Minimum direct gap of Mg2C (antifluorite) as a function of thickness of a film with (111) faces

The task for Mg2C (antifluorite) is to find the thickness of a film with (111) faces that brings its minimum direct gap to 0.91 eV, within 0.01 eV, using WC calculations in GPAW. Before these calculations, all crystal structures had been relaxed with HSE06. Of all possible settings, only 9.4, 12.5, 15.7 and 18.8 Å can be used in a run.

The search starts at 15.7 Å, which gives 0.86 eV.

The value lies below the target. Since one run cannot tell which direction helps, a second is made at 18.8 Å, with 0.91 eV.

This meets the tolerance. Search finished.